The question is which of 8 crystals of space group P4/mmm reaches an elastic constant C33 of 186.3 GPa, with a tolerance of 9.0 GPa. PBE+D3(BJ) calculations in CP2K test one candidate at a time. Each candidate's volume per atom is known from earlier calculations and appears in the following table.

| candidate | volume per atom (Å³) |
|---|---|
| RbSnIBr2 | 41.643 |
| RbSrIBr2 | 44.639 |
| SrCaF4 | 15.256 |
| CsRbI2 | 45.557 |
| SrCaGe2O6 | 11.140 |
| RbGeIBr2 | 35.380 |
| CsRbCl2 | 33.390 |
| SrGe2PbO6 | 11.680 |

Earlier results for crystals of space group P4/mmm show that those with a larger volume per atom mostly have a lower elastic constant C33, and this guides the choice.

Calculated first, SrCaGe2O6 gives an elastic constant C33 of 291.2 GPa. Since the value is too high, RbGeIBr2 follows, with its larger volume per atom of 35.380 Å³. The result is 54.0 GPa. That lies below the target. Choosing a smaller volume per atom leads to SrCaF4, at 15.256 Å³, which gives 138.8 GPa. That is too low, so a crystal with a smaller volume per atom comes next: SrGe2PbO6, with 11.680 Å³. It gives 263.6 GPa. The results and the rule behind the search point to a volume per atom between 11.680 Å³ and 15.256 Å³, and none of the untried candidates lies within that range. Of the crystals computed in four runs, SrCaF4 came closest, at 138.8 GPa.